Finding the shear strain between [1-100] and [0001] that gives AlGa2N3 (P3m1) the wanted minimum direct gap

For AlGa2N3 (P3m1), the aim was to find the shear strain between [1-100] and [0001] at which the minimum direct gap reaches 1.978 eV, to within 0.009 eV. The calculations were made with PBE in VASP. Only the settings 0, +2.25, +4.5 and +6.75 % can be run, and no values in between.

A first run at 0 % gave a value of 2.148 eV.

With the extreme setting of the first run giving too high a result, every remaining candidate lay on a single side of it. Of these, +4.5 % was tried next, and the calculation returned 2.054 eV.

Drawing a straight line through the last two results, one arrives at about +8.1 %. The closest setting available is +6.75 %, and it gave 1.973 eV.

As this is within the tolerance, no further runs were needed. The search took three runs in total.

The runs described above are listed below in the order in which they were made.

| strain (%) | minimum direct gap (eV) |
|---|---|
| 0 | 2.148 |
| 4.5 | 2.054 |
| 6.75 | 1.973 |